### Adjustment of biaxial strain in the (0001) plane to reach a set mean nearest-neighbour distance for GeSn3C2 (P6_3mc)

For GeSn3C2 (P6_3mc), the biaxial strain in the (0001) plane giving a mean nearest-neighbour distance of 2.255 Å, to within 0.001 Å, was sought through a series of calculations with r2SCAN in GPAW. The available settings were limited to -2.25, -1.5, -0.75 and 0 %, and no runs were made at other values.

A first calculation at 0 % yielded 2.265 Å. It was known that stretching a crystal usually moves its atoms apart. As the value was too high, -0.75 % was chosen next, and it gave 2.261 Å. The result had moved toward the target without reaching it, so -2.25 %, further in the same direction, was tried next and gave 2.254 Å. The target of 2.255 Å was thereby met within the tolerance, and the search ended after three runs. Interpolation between the runs placed the exact value of 2.255 Å at roughly -2.036 %.